This search goes through 14 crystals of space group P2_13 to find one whose formation energy is -2.85 eV/atom, within 0.08 eV/atom. Candidates are run one at a time with LDA in VASP 6.6.1.

Earlier calculations give the mean nearest-neighbour distance of each candidate, listed in the table below.

```
candidate	mean nearest-neighbour distance (Å)
OsPb	2.73
NiSi	2.33
RuSi	2.37
CrSi	2.28
ZrSO	2.23
OsSi	2.37
AlNi	2.37
ZrTeO	2.37
PdSi	2.54
AlRu	2.43
BeAu	2.46
RhSn	2.67
MnSi	2.24
FeSi	2.25
```

The search is guided by a trend seen in earlier results for crystals of space group P2_13. Those with a larger mean nearest-neighbour distance mostly also have a higher formation energy.

The first candidate is AlNi, and its formation energy comes out as -0.68 eV/atom. That is too high, so the next candidate has a smaller mean nearest-neighbour distance: ZrSO, with 2.23 Å. It gives -2.84 eV/atom. This crystal therefore meets the target of -2.85 eV/atom, and the search is complete after two runs.